Calculations with HSE06+D3 in VASP serve to establish the pressure at which CS2 (rutile) attains a volume per atom of 31.37 Å³, within 0.60 Å³. The available runs are restricted to the settings 0, 2, 4 and 6 GPa.

At 4 GPa, the first run yields 20.87 Å³. As the current value is too low and pressure lowers the volume per atom, the search moves to 0 GPa. The result there is 31.00 Å³. With this result the target of 31.37 Å³ is met within the tolerance, and the search ends.